## Finding the strain along [100] under uniaxial stress that gives ScAlIn2O6 (Cm) a target transverse strain

At what strain along [100] under uniaxial stress does the transverse strain of ScAlIn2O6 (Cm) come to −0.228 %, within 0.030 %? To find out, we ran PBE calculations in VASP at several settings. The calculations can only be carried out at -1, -0.5, +0.5 and +1 %, so the answer has to come from among these settings.

Starting from −1 %, the result is 0.279 %. Our current value is too high. Physics points the way here: a crystal that is stretched in one direction usually shrinks across it. Following that, we moved to −0.5 % and obtained 0.139 %. A linear estimate based on the last two runs suggests about +0.81 %, so the next run is at +1 %, which comes out at −0.277 %. Since the results at −0.5 % and +1 % bracket the target, we try +0.5 %, which lies between them, and get −0.138 %. No available setting gives a result within the tolerance. The target, −0.228 %, falls between what +0.5 % and +1 % produce, and these two are neighbours in the range. Of them, +1 % comes closest at −0.277 %. Interpolating linearly between the two results puts the target at roughly +0.82 %.